**Tuning the maximum zone-centre phonon frequency without LO shift of ZrMo2O8 (P-3m1) through the biaxial strain in the (0001) plane**

The question for ZrMo2O8 (P-3m1) is this: at which biaxial strain in the (0001) plane does its maximum zone-centre phonon frequency without LO shift come to 980.08 cm⁻¹, within 1.00 cm⁻¹? Calculations with PBE+D3(BJ) in VASP 6.6.1 will tell us. The only settings at which we can run the calculation are -1.5, -0.75, 0, +0.75 and +1.5 %.

Our first run is made at 0 % and returns 986.09 cm⁻¹. This is too high, and a single run does not tell us which way to move, so we make a second run at −0.75 %. It gives 992.61 cm⁻¹. A linear estimate from the last two runs places the target near +0.69 %. The nearest setting we can use is +0.75 %, and there the calculation gives 979.80 cm⁻¹. Since this is within the tolerance of the target, the search ends at this point.

It is helpful to see the whole sequence at once, so the table below gives each run described above in the order in which it was carried out.

```json
[
  {"strain (%)": 0, "max. phonon at Γ, no LO shift (cm⁻¹)": 986.09},
  {"strain (%)": -0.75, "max. phonon at Γ, no LO shift (cm⁻¹)": 992.61},
  {"strain (%)": 0.75, "max. phonon at Γ, no LO shift (cm⁻¹)": 979.80}
]
```